The question here is at which biaxial strain in the (100) plane the volume per atom of TiMoH (Cm) reaches 11.381 Å³, within 0.020 Å³. We answer it with PBE calculations in GPAW. The available settings are limited to -2.4, -1.6, -0.8 and 0 %.

Starting at 0 %, the result is 11.515 Å³. Our current value is too high, and stretching a crystal usually gives it more volume. The search therefore moves to −0.8 %, which gives 11.386 Å³. The result is close enough to the target, so we are done after two runs.